# A step-by-step screen of films that contain lithium for a wanted ionisation energy

In this example we have 14 films that contain lithium and want to find one whose ionisation energy is 8.0 eV, within 0.2 eV. The ionisation energy is calculated for one candidate at a time, using r2SCAN in VASP. The structures used here were not relaxed with the same method but had been relaxed beforehand with PBE.

We can draw on earlier calculations here, since they give the band gap of every candidate. The table that follows summarizes them.

| candidate | crystal structure | film | band gap (eV) |
|---|---|---|---|
| NaLi2Bi(0001) | – | 8 Å, Na at the surface | 0.379 |
| Li3Sb(0001) | P6_3/mmc | 16.7 Å | 1.063 |
| LiSbSe2(010) | Cm | 11.4 Å | 0.830 |
| Li2AgP(0001) | P6_3/mmc | 7.7 Å | 0.296 |
| Li2CO3(001) | C2/c | 5.8 Å | 5.717 |
| Li2CuO2(010) | Immm | 5.6 Å | 0.823 |
| LiTaO3(11-20) | R3c | 5.2 Å | 4.281 |
| Li2HIO(001) | Pnma | 13.2 Å | 4.389 |
| LiGeBO4(100) | I-4 | 11.4 Å | 3.950 |
| LiBeP(100) | P4/nmm | 9.0 Å | 1.665 |
| LiCl(10-10) | wurtzite | 3.4 Å | 6.814 |
| LiBiO3(11-20) | R-3c | 10.9 Å | 0.294 |
| LiMgH3(11-20) | R3c | 9.9 Å | 3.529 |
| Li2ZrO3(010) | C2/c | 9.1 Å | 3.542 |

A helpful pattern comes from earlier results for films that contain lithium: when the band gap is larger, the ionisation energy is mostly higher too. We use this to decide where to look. The first candidate is LiBeP(100), and the calculation gives an ionisation energy of 4.6 eV. The result is too low. Following our rule, we turn to Li2CO3(001), which has a larger band gap of 5.717 eV, and obtain 6.3 eV. To bring the value up toward the target, we pick a crystal with a larger band gap, namely LiCl(10-10) with 6.814 eV. It yields 8.0 eV. With this result we have found the crystal we were after, and no further calculations are needed. In total, the search for 8.0 eV took three runs.